Using rev-vdW-DF2 in VASP 6.6.1, we searched for the pressure at which Bi2S2O (P4/nmm) has a lattice parameter c of 13.459 Å, within 0.040 Å. Only 0, 2, 4 and 8 GPa are available as settings for the runs.

The first run, at 0 GPa, gives 13.950 Å. It is known that pressure usually shortens the lattice parameters. The result so far was too high, so the next setting was 2 GPa. This gave 13.703 Å.

A straight line through the last two runs points to about 4.0 GPa. The run at 4 GPa, the nearest setting, gives 13.479 Å. The result is close enough to 13.459 Å, so no further runs were needed.